Calculations with r2SCAN, performed in VASP 6.6.1, are used to locate the pressure at which NbWCN (P3m1) has a change in volume per atom of −3.4 %, within 0.1 %. Calculations are available only at the following settings: 3, 6, 9 and 12 GPa.

An initial run is made at 6 GPa, and it gives −1.8 %. The result is too high. To learn which way the value moves, a second calculation is made at 9 GPa, which returns −2.6 %. The two latest results, joined by a straight line, suggest about 12.0 GPa. At 12 GPa, the closest available value, the calculation gives −3.4 %. The result falls within the tolerance, which concludes the search.